## The effective hole mass of Ge2SeS (Pmn2_1) as a function of the biaxial strain in the (010) plane

The question here is which biaxial strain in the (010) plane brings the effective hole mass of Ge2SeS (Pmn2_1) to 0.384 mₑ within 0.010 mₑ, and we address it with LDA in SIESTA. The calculations start from structures that had already been relaxed with rev-vdW-DF2. Only the settings -1.6, -0.8, 0, +0.8 and +1.6 % were available for the calculations, and any answer must be drawn from them.

Starting at 0 %, the calculation returns 0.315 mₑ.

This is too low, and a single run does not show which way to go, so a second run is made at +1.6 %. It gives 0.405 mₑ.

Since the target falls between the values at 0 % and +1.6 %, we try +0.8 %, which lies in between, and obtain 0.355 mₑ.

No setting reached the target. The neighbouring settings +0.8 % and +1.6 % bracket 0.384 mₑ, but neither result falls within the tolerance. The closer of the two is +1.6 %, at 0.405 mₑ, and a straight line between the two results reaches the target at about +1.26 %.